We seek the thickness of a hydrogen-capped film with (0001) faces at which C (P6_3/mmc) has a minimum direct gap of 2.388 eV, within 0.010 eV. The answer comes from PBEsol calculations in GPAW. The calculations can be done at 6.2, 8.3, 10.4 and 12.5 Å only.

At 10.4 Å, the first run yields 2.434 eV.

This value is too high. With only one run, the direction is open. A second run at 12.5 Å gives 2.393 eV.

This is close enough to the target of 2.388 eV. The search stops here.